Screening films that contain strontium for a target surface energy

This search covers 15 films that contain strontium. The target is a surface energy of 0.721 J/m², within 0.040 J/m². SevenNet-0 calculations in SevenNet are run for one candidate at a time.

The candidates and their mean nearest-neighbour distances, known from earlier calculations, are shown in the table below.

```
candidate          crystal structure    film  mean nearest-neighbour distance (Å)
SrTiO3(100)                   I4/mcm   8.3 Å                                2.019
Sr4Sb2O(100)                  I4/mmm  12.5 Å                                2.848
SrCd(110)                  CsCl type   8.4 Å                                3.444
SrSi(001)                       Cmcm   6.1 Å                                2.832
Sr2MgWO6(100)                   I4/m  11.3 Å                                2.029
SrAg2Si2(100)                 I4/mmm   4.4 Å                                2.594
BaSrHf2O6(100)                 I-42m   5.8 Å                                2.108
Sr2ZrHfO6(100)                  I4/m  11.5 Å                                2.138
Sr2VO4(001)                   I4/mmm  19.2 Å                                2.126
Sr2ZnCu2S2O2(100)             I4/mmm   6.0 Å                                2.253
SrZnO2(010)                     Pnma   8.3 Å                                2.046
Sr3CrN3(0001)                 P6_3/m   5.3 Å                                2.058
SrCaCdPt2(010)                  Imm2   8.8 Å                                2.801
Sr2FeCuSO3(100)               P4/nmm   3.8 Å                                2.144
SrHfO3(100)                     Pnma   8.7 Å                                2.119
```

Among films that contain strontium, a larger mean nearest-neighbour distance mostly goes with a lower surface energy. The search uses this rule to choose the next candidate.

First, Sr2MgWO6(100) is calculated. The result is 1.218 J/m². This is too high. A crystal with a larger mean nearest-neighbour distance is next: SrCaCdPt2(010), with 2.801 Å. It gives 0.726 J/m². This crystal meets the requirement. The search ends after two runs.